# AlInBiAs (Pmm2): finding the biaxial strain in the (100) plane that gives the wanted mean nearest-neighbour distance

The question here is which biaxial strain in the (100) plane gives AlInBiAs (Pmm2) a mean nearest-neighbour distance of 2.6016 Å, within 0.0010 Å. I calculated it with PBEsol in VASP 6.6.1. Runs are possible at -3, -2, -1 and 0 % and at no other settings.

The first run, at 0 %, gives 2.6113 Å. The result so far is too high. Since stretching a crystal usually moves its atoms apart, I moved to -2 %, which gives 2.5927 Å. A straight line through the last two runs reaches the target at about -1.0 %. The nearest setting available is -1 %, which gives 2.6012 Å. The target of 2.6016 Å is met within the tolerance, and the search stops.

Below is the full list of runs, in the same order as I carried them out.

| strain (%) | mean nearest-neighbour distance (Å) |
|---|---|
| 0 | 2.6113 |
| -2 | 2.5927 |
| -1 | 2.6012 |